Problem: find a crystal among 12 crystals of four elements with a Young's modulus of 77.94 GPa, within 3.00 GPa. Method: calculate the Young's modulus with PET-OMAD-S in UPET, candidate by candidate.

The table below lists the mean nearest-neighbour distance of every candidate, taken from earlier calculations.

| candidate | structure | mean nearest-neighbour distance (Å) |
|---|---|---|
| Ga3BSbP3 | Pmm2 | 2.27 |
| GaInAsP | P-4m2 | 2.47 |
| BaCuSF | P4/nmm | 2.49 |
| SrGaSiH | P3m1 | 2.10 |
| AlIn5AsP5 | P1 | 2.48 |
| CsCdIBr2 | P4/mmm | 3.02 |
| HfNb3CN3 | Pm-3m | 2.21 |
| AlIn4Sb3As2 | R3m | 2.68 |
| Cs2AuPBr6 | P4/mmm | 2.81 |
| Mg4NiAg3Sb4 | P-43m | 2.67 |
| NbAlAgRu | F-43m | 2.72 |
| Na2CdSnTe4 | I-42m | 2.96 |

The choice is guided by earlier results for crystals of four elements, in which a larger mean nearest-neighbour distance mostly comes with a lower Young's modulus. The first candidate is HfNb3CN3, with a Young's modulus of 397.67 GPa. To bring the value down, we pick a crystal whose mean nearest-neighbour distance is larger: Na2CdSnTe4, at 2.96 Å. The result is 22.90 GPa. The linear estimate from the last two results is a mean nearest-neighbour distance of about 2.85 Å. Of the crystals left, Cs2AuPBr6, at 2.81 Å, is nearest, and it gives 33.81 GPa. A straight line through the last two results puts the target at a mean nearest-neighbour distance of about 2.20 Å. Among the remaining candidates, Ga3BSbP3 comes nearest, with 2.27 Å, and gives 116.40 GPa. A linear estimate based on the last two results points to a mean nearest-neighbour distance of about 2.52 Å. We take BaCuSF, whose mean nearest-neighbour distance of 2.49 Å is closest among those left, and get 79.91 GPa. Since this result lies within the tolerance, this crystal is the one sought.